**Finding the pressure at which Al (fcc) reaches a target change in volume per atom**

The aim was to find the pressure that brings the change in volume per atom of Al (fcc) to -16.1 %, within a tolerance of 0.5 %, on the basis of EAM calculations carried out in LAMMPS. Runs can be carried out only at 5, 10, 15 and 20 GPa, with no intermediate settings.

The first run, at 5 GPa, gives -5.5 %. With the first run placed at one end of the range of settings and its result too high, all remaining candidates lie on a single side. Among them, 10 GPa comes next, and it gives -9.7 %. The last step went in the right direction but not far enough, so we continued further to 15 GPa, which gives -13.2 %. From a straight line through the last two points, the target should lie at roughly 19.1 GPa. The run at 20 GPa, the nearest setting available, yields -16.1 %. The result lies close enough to -16.1 % to fall within the tolerance, and no further runs are needed.

The table below lists all of the runs described above, in the order in which they were carried out.

\begin{tabular}{lr}
\hline
pressure (GPa) & change in volume (\%) \\
\hline
5 & -5.5 \\
10 & -9.7 \\
15 & -13.2 \\
20 & -16.1 \\
\hline
\end{tabular}